### Setting the band gap of AlGa4As4P (Imm2) by share of Ga replaced by In

At what share of Ga replaced by In does the band gap of AlGa4As4P (Imm2) reach 1.14 eV, within 0.04 eV? Calculations with LAK in VASP answer this. The structures were relaxed beforehand with r2SCAN. The available settings are 0, 25, 50, 75 and 100 %. No others can be computed.

At 0 %, the result is 1.89 eV. The result is too high, and the first run sat at the edge of the range. So only one direction is left. Running 25 % gives 1.46 eV. Assuming a straight line through the last two runs, the target falls at about 44 %. The nearest setting, 50 %, gives 1.31 eV. By a linear estimate, the target lies at about 78 %. The closest available setting is 75 %, and it gives 1.16 eV. This is within the tolerance. The search ends.